Which of 12 crystals of space group C2/m that contain oxygen has a volume per atom of 15.6 Å³, within 0.3 Å³? To find out, we calculate the volume per atom for one candidate after another with r2SCAN in VASP.

The mean atomic mass is already known for every candidate and is listed below.

```json
[
  {"candidate": "BaBiO3", "mean atomic mass (u)": 79},
  {"candidate": "Li3In2CoO6", "mean atomic mass (u)": 34},
  {"candidate": "Ga3WMo2O12", "mean atomic mass (u)": 43},
  {"candidate": "Ti3SiO8", "mean atomic mass (u)": 25},
  {"candidate": "Mg5ZnO6", "mean atomic mass (u)": 24},
  {"candidate": "MgZnGeO4", "mean atomic mass (u)": 32},
  {"candidate": "ZrSi3O8", "mean atomic mass (u)": 25},
  {"candidate": "Y2Ge2O7", "mean atomic mass (u)": 40},
  {"candidate": "ZrHf2NbO8", "mean atomic mass (u)": 56},
  {"candidate": "CaFeBrO2", "mean atomic mass (u)": 42},
  {"candidate": "Pb2SO5", "mean atomic mass (u)": 66},
  {"candidate": "Ti3WO8", "mean atomic mass (u)": 38}
]
```

For crystals of space group C2/m that contain oxygen, earlier results suggest that the mean atomic mass and the volume per atom mostly rise together, so those with a higher mean atomic mass tend to have a larger volume per atom. This guides the choice.

A first calculation for Mg5ZnO6 gives a volume per atom of 9.3 Å³. Because the result is too low, we choose Pb2SO5 next, whose mean atomic mass of 66 u is higher. Its value is 15.7 Å³. Since the result agrees with the target value, 15.6 Å³, within the tolerance, this is the crystal we wanted.